This part asks at which shear strain between [11-20] and [1-100] the band gap of InP (wurtzite) comes to 0.42 eV, with a tolerance of 0.01 eV. To answer this, calculations were run with PBE in SIESTA 5.4.2. Only a fixed set of settings is available for the runs, namely 0, +2.25, +4.5 and +6.75 %.

A first run is made at 0 %, and it gives 0.55 eV.

Since the first result was too high and it came from the setting at the very end of the range, the search had to move in the only direction left. This led to +4.5 %, which gave 0.42 eV. This is within the tolerance of the target, so the search ends here.